Finding a target ionisation energy among films that contain nitrogen

Among 9 films that contain nitrogen, I searched for an ionisation energy of 6.359 eV within 0.050 eV, running revPBE in GPAW for one candidate at a time. Geometries come from an earlier relaxation with PBE.

Each candidate already has a calculated band gap from earlier work. These are the values:

| candidate | crystal structure | film | band gap (eV) |
|---|---|---|---|
| AlGaAsN(11-20) | R3m | 7.1 Å | 0.84 |
| GaInAsN(11-20) | P3m1 | 7.4 Å | 0.34 |
| ZnGeN2(100) | Pna2_1 | 8.3 Å | 1.12 |
| AlGa2N3(010) | Imm2 | 19.1 Å | 2.09 |
| BN(11-20) | wurtzite | 6.4 Å | 3.66 |
| Ga4AsP2N(100) | – | 8 Å, N at the surface | 1.41 |
| Si3N4(0001) | P6_3/m | 5.9 Å | 2.27 |
| AlGa2P2N(100) | Imm2 | 3.6 Å | 1.19 |
| MgSiN2(100) | Pna2_1 | 13.3 Å | 2.26 |

The choice is guided by earlier results for films that contain nitrogen, where a larger band gap mostly came with a higher ionisation energy.

The first run, for Ga4AsP2N(100), gives 5.299 eV. That is below target. Next is BN(11-20), with a larger band gap of 3.66 eV. Result: 6.345 eV. That is close enough to 6.359 eV to be within the tolerance, so this crystal is the one sought.